## Search for a target effective electron mass among crystals that contain bismuth

Among 12 crystals that contain bismuth, one with an effective electron mass of 0.48 mₑ within 0.01 mₑ is sought. Each candidate is calculated separately using r2SCAN+rVV10 in VASP 6.6.1. For each candidate, the minimum direct gap is already known from earlier calculations and is shown in the table.

| candidate | structure | minimum direct gap (eV) |
|---|---|---|
| GeBi3SbS7 | P3m1 | 0.809 |
| BiIO | P4/nmm | 2.158 |
| GeBiSb3S7 | P3m1 | 0.634 |
| ScGeBi3S7 | P3m1 | 1.159 |
| NbFeBi | half-Heusler | 1.538 |
| PbBi2Te4 | R-3m | 0.830 |
| AlBiO3 | R3c | 3.404 |
| NaSn2BiO6 | P4/mmm | 3.621 |
| GeBi2Sb2S7 | P3m1 | 0.739 |
| Sn3Bi6Te11Se | Cm | 0.731 |
| Zn3Bi2S2Cl8 | C2/m | 3.143 |
| Ca3BiN | Pm-3m | 0.696 |

Earlier results for crystals that contain bismuth show that those with a larger minimum direct gap mostly have a larger effective electron mass. This was used to guide the choice.

For the first candidate, NbFeBi, the result is 0.35 mₑ.

The value is below the target, and BiIO, with a larger minimum direct gap of 2.158 eV, is tried next. It gives 0.30 mₑ.

The value for BiIO is further from the target than expected from its minimum direct gap, which shows that minimum direct gap is not all that counts. Because the result is too low, AlBiO3 is calculated next, as its minimum direct gap of 3.404 eV is larger. It gives 0.37 mₑ.

Since the value is too low, the next candidate should have a larger minimum direct gap. NaSn2BiO6 (3.621 eV) is chosen and gives 0.48 mₑ.

The search ends here, as this crystal fits the target. In total, four runs were made.